Among 15 crystals that contain nitrogen, which one has a refractive index of 2.23, within 0.03? I find out with r2SCAN calculations in the unnamed plane-wave code, one crystal at a time. The table below lists the minimum direct gap of each candidate, taken from earlier calculations.

| candidate | minimum direct gap (eV) |
|---|---|
| AgPN2 (I-42d) | 3.1 |
| Sc2InN3 (Immm) | 2.1 |
| Sc3AlInN5 (Cm) | 1.8 |
| YAl2GaN4 (Pm) | 3.2 |
| MgBe2N2 (P-3m1) | 5.8 |
| H4NF (P6_3mc) | 6.8 |
| Ge3N4 (I-43d) | 2.4 |
| YScIn2N4 (R-3m) | 2.4 |
| Sr2SiGeN4 (I-4) | 4.1 |
| Sc3AlIn2N6 (P31m) | 2.3 |
| Sc3BN4 (Cmc2_1) | 1.7 |
| AlIn2B3N6 (P31m) | 2.4 |
| Ge5SnN8 (Pm) | 2.1 |
| TiGeN2O (Cc) | 3.1 |
| YSc2AlN4 (R3m) | 1.8 |

Earlier results for crystals that contain nitrogen show that those with a larger minimum direct gap mostly have a lower refractive index. I use this to choose the next candidate.

Starting with YSc2AlN4, I find 2.93. Since the value is too high, I move to YAl2GaN4, whose minimum direct gap is larger at 3.2 eV. The result is 2.30. The result is above the target. I therefore choose Sr2SiGeN4, with a larger minimum direct gap of 4.1 eV, and get 2.23. The result for Sr2SiGeN4 is 2.23, which meets the target. I stop here after three runs.